### Finding the strain along [111] under uniaxial stress that gives CeO2 (fluorite) a target density

We look for the strain along [111] under uniaxial stress at which CeO2 (fluorite) has a density of 7.307 g/cm³, within 0.004 g/cm³, using PBEsol calculations in VASP. Calculations are available only at the following settings: -2, -1, 0, +1 and +2 %.

At 0 %, the result is 7.269 g/cm³. So far the result is too low. It is known that stretching a crystal usually lowers its density. The search therefore continues with −1 % and obtains 7.289 g/cm³.

A straight line through the last two runs reaches the target at about −1.9 %. The nearest available setting is −2 %, which gives 7.307 g/cm³. Here the result meets the tolerance, and the search ends.